We searched 11 crystals that contain nickel for a mean nearest-neighbour distance of 2.420 Å within 0.010 Å, calculating one candidate at a time with PBEsol in VASP. Known values of the mean atomic mass for the candidates:

```
candidate          mean atomic mass (u)
ErInNi4 (F-43m)                    86.1
CoNiMoSi6 (P3m1)                   42.5
Ti2NiPtSn2 (R3m)                   97.8
TiNi (P2_1/m)                      53.3
Mg2ZnNiSn2 (R3m)                   68.4
MnNi2Sn (Heusler)                  72.8
CoNiPt2 (Cm)                      126.9
Al3Ni2Cu (Pm)                      43.6
LaNiC2 (Amm2)                      55.4
SrMnNiAs2 (I-4m2)                  70.2
Ni3PtSi3Ge (Pm)                    66.0
```

Earlier results show that, for crystals that contain nickel, the mean nearest-neighbour distance is mostly larger when the mean atomic mass is higher. This guides which candidate comes next.

The search begins with TiNi, at 2.509 Å.

Above the target, hence CoNiMoSi6 next, whose mean atomic mass of 42.5 u is lower. Result: 2.304 Å.

By a straight line through the last two results, the target lies at a mean atomic mass of about 48.6 u. The closest remaining crystal, Al3Ni2Cu (43.6 u), gives 2.453 Å.

After three runs, the search stops without a find. Going by the results and the search rule, the mean atomic mass should be between 42.5 u and 43.6 u, and none of the remaining candidates has a value in that range. The closest was Al3Ni2Cu, with 2.453 Å.